The aim is to find, among 14 crystals of space group P-43m that contain arsenic, one with an elastic constant C44 of 10 GPa, within 2 GPa. We calculate the elastic constant C44 for one candidate at a time with PET-OMAD-S in UPET.

The table below lists the formation energy of each candidate, as found in earlier calculations.

```
candidate  formation energy (eV/atom)
Mg3Sb2As4                       −0.10
In4AsP3                         −0.20
Al4AsP3                         −0.53
GaAl3As4                        −0.40
GaIn3As4                        −0.21
Al3InAs4                        −0.36
Al4As3P                         −0.46
Mg3Cu3As4                       −0.13
Al4SbAs3                        −0.33
Ga4SbAs3                        −0.25
Ga3InAs4                        −0.27
Cu3AsSe4                        −0.12
Si3As4                          −0.02
Al4Sb3As                        −0.18
```

Since earlier results for crystals of space group P-43m that contain arsenic show a higher formation energy mostly going with a lower elastic constant C44, the search follows that pattern when choosing candidates.

1. Starting with Al4AsP3, we get 53 GPa.
2. Too high. We move to a higher formation energy and try Mg3Cu3As4 (−0.13 eV/atom), which gives 9 GPa.

That matches the target of 10 GPa, so the search ends here.